## Step by step: choosing the biaxial strain in the (001) plane for a wanted strain normal to the plane in HfNiSiGe (Pm)

Suppose we need the strain normal to the plane of HfNiSiGe (Pm) to be -1.058 %, to within 0.200 %. At which biaxial strain in the (001) plane does that happen? Calculations with PBE in VASP can tell us. In this tutorial, the only settings we can run are -2.4, -1.2, +1.2 and +2.4 %.

Our first try is at -2.4 %, and it gives 2.300 %. So far the value is too high. Since a crystal that is stretched in a plane usually gets thinner across it, the next setting should lie on the side this points to, so we try -1.2 %. It gives 1.142 %. A straight line through the last two runs reaches the target at about +1.1 %. The nearest available setting is +1.2 %, which gives -1.145 %. Since this lies within the tolerance, no further runs are needed.